**Search for a target effective electron mass among crystals of space group Cm**

The aim is to find, among 8 crystals of space group Cm, one with an effective electron mass of 0.13 mₑ to within 0.01 mₑ. Candidates are calculated one after another using revPBE+D3(BJ) in CP2K. Structural relaxation preceded the calculations and was carried out with PBE. Each candidate's band gap, from earlier calculations, appears in the table below.

```json
[
  {"candidate": "MgZnCd2Te4", "band gap (eV)": 1.089},
  {"candidate": "AlGaIn3P5", "band gap (eV)": 1.040},
  {"candidate": "AlGaIn3N5", "band gap (eV)": 0.402},
  {"candidate": "Zn3Cd2Se2S3", "band gap (eV)": 1.241},
  {"candidate": "AlGa2InO6", "band gap (eV)": 2.150},
  {"candidate": "Zn2Cd3Se2S3", "band gap (eV)": 1.024},
  {"candidate": "AlGa5N6", "band gap (eV)": 2.114},
  {"candidate": "Zn4CdSe2S3", "band gap (eV)": 1.393}
]
```

Among crystals of space group Cm, a larger band gap has mostly gone with a larger effective electron mass in earlier results. The choice of candidate follows this.

1. Calculation begins with AlGaIn3N5, which gives 0.07 mₑ.
2. Too low a result leads to Zn2Cd3Se2S3, a candidate with a larger band gap (1.024 eV). The calculation gives 0.11 mₑ.
3. The last two results, on a straight line, point to a band gap near 1.335 eV. Among the candidates not yet calculated, Zn4CdSe2S3 (1.393 eV) lies nearest and gives 0.13 mₑ.

Since its value falls within the tolerance, this crystal is the one sought.